Progress on finding the biaxial strain in the (001) plane that gives SiSn (Imm2) the wanted band gap

At what biaxial strain in the (001) plane does the band gap of SiSn (Imm2) come to 0.30 eV, within 0.01 eV? To answer this, we ran calculations with HSEsol in VASP at a sequence of settings. All calculations start from structures that had previously been relaxed with PBEsol. Only the settings -1.2, 0, +1.2 and +2.4 % were available for runs, and no values between them have been computed.

We began at 0 % and obtained 0.26 eV. As the value fell short of the target and one point could not show the way, we added a run at +2.4 %, which returned 0.18 eV.

The last two runs, joined by a straight line, point to about -1.2 %. At -1.2 %, the nearest setting we could use, the calculation gave 0.30 eV. The result matches the target of 0.30 eV within the tolerance, and with three runs made the search was finished.